### Searching crystals of space group Pm-3m that contain hydrogen for a wanted volume per atom

Among 9 crystals of space group Pm-3m that contain hydrogen, we want one whose volume per atom is 13.15 Å³, within 0.20 Å³. The volume per atom comes from PBE calculations in VASP 6.6.1, one crystal at a time. The table below lists the known mean atomic mass of each candidate.

<table>
<tr><th>candidate</th><th>mean atomic mass (u)</th></tr>
<tr><td>ErH4</td><td>34.26</td></tr>
<tr><td>In3B2H3</td><td>46.14</td></tr>
<tr><td>Sb8H</td><td>108.34</td></tr>
<tr><td>Li3H2</td><td>4.57</td></tr>
<tr><td>AlH4</td><td>6.20</td></tr>
<tr><td>Cu2H3</td><td>26.02</td></tr>
<tr><td>TiH3Br</td><td>26.16</td></tr>
<tr><td>Cu3AuH</td><td>77.72</td></tr>
<tr><td>Ta3H8</td><td>50.08</td></tr>
</table>

Among crystals of space group Pm-3m that contain hydrogen, the volume per atom is mostly larger where the mean atomic mass is higher. This is known from earlier results. We choose candidates with it in mind.

1. The search begins with TiH3Br, which gives 10.63 Å³.
2. The result is too low. Next comes a crystal with a higher mean atomic mass. We take In3B2H3 (46.14 u) and get 13.65 Å³.
3. This is too high. So we pick a crystal with a lower mean atomic mass: ErH4, with 34.26 u. It gives 13.57 Å³.

Result of the search: none. The wanted crystal should have a mean atomic mass above 26.16 u and below 34.26 u. This follows from the search rule and the results so far. But no candidate we have not yet tried is in that range. The closest we got was 13.57 Å³, for ErH4.